Which of 9 crystals of space group P-3m1 that contain arsenic has a minimum direct gap of 1.57 eV, within 0.05 eV? To answer this, PBE calculations in FLEUR MaX-R8.1 were run for one candidate at a time. The calculations used structures relaxed beforehand with PBEsol.

The table below gives the known mean atomic mass of every candidate.

| candidate | mean atomic mass (u) |
|---|---|
| Mg3As2 | 44.6 |
| SrCd2As2 | 92.5 |
| SrMg2As2 | 57.2 |
| MgBe2As2 | 38.4 |
| BaMg2As2 | 67.2 |
| CaZn2As2 | 64.1 |
| BaCd2As2 | 102.4 |
| CaMg2As2 | 47.7 |
| SrZn2As2 | 73.6 |

Among crystals of space group P-3m1 that contain arsenic, a higher mean atomic mass had mostly gone with a smaller minimum direct gap in earlier results. The search used this as a guide, within crystals of space group P-3m1 that contain arsenic only.

The first calculation, for MgBe2As2, returned 2.44 eV.

Above target, so the search moved to a higher mean atomic mass: CaZn2As2 (64.1 u) gave 0.50 eV.

A straight line through the last two results put the target at a mean atomic mass of about 49.9 u. Of the remaining candidates, CaMg2As2 came nearest (47.7 u) and gave 1.67 eV.

Since the value exceeded the target, SrMg2As2 was chosen for its higher mean atomic mass of 57.2 u. Its result was 1.62 eV.

With this result inside the tolerance, the crystal was identified and no further candidates were examined. The search used four runs.